## Finding a match for a given transverse speed of sound in crystals of space group Pmmm that contain silicon

There are 11 crystals of space group Pmmm that contain silicon. We need one with a transverse speed of sound of 2.49 km/s within 0.04 km/s. Each candidate is run separately with PET-OMat-S in UPET 0.3.1. Known mean atomic mass for all candidates:

```
candidate,mean atomic mass (u)
HfTi2V2Si3,57.5
NbCoSi2,52.0
ZrTiSi2,48.8
ZrTiTa2Si4,76.7
HfTaSi2,103.9
TiNbSi2,49.2
TaCoSi2,74.0
NbV2WSi8,50.3
Ti3NbSi4,43.6
ZrTa3Si4,93.3
Ti8Si7Ge,40.8
```

In earlier results for crystals of space group Pmmm that contain silicon, mean atomic mass and transverse speed of sound mostly move in opposite directions. A higher mean atomic mass points to a lower transverse speed of sound. The next candidate is picked on that basis.

The first run is on ZrTa3Si4. It gives 2.68 km/s. Too high, so we look for a higher mean atomic mass. HfTaSi2 has 103.9 u. It gives 2.48 km/s. That matches the target of 2.49 km/s. This is the crystal sought.